# Finding the biaxial strain in the (110) plane that gives Be2C (antifluorite) the wanted minimum direct gap

Here we search for the biaxial strain in the (110) plane that gives Be2C (antifluorite) a minimum direct gap of 3.73 eV, within 0.03 eV. Each run is a calculation with PBEsol in VASP. Only the settings 0, +0.8, +1.6 and +2.4 % can be used for the runs, so we have to pick from this list.

The first run, at 0 %, gives 4.10 eV. Here is what we know so far: the first run used the end of the range, and its value is too high. The remaining settings all lie on one side of it. Trying +1.6 % next, we get 3.74 eV. Good, that lies within the tolerance of the target value. The search ends here.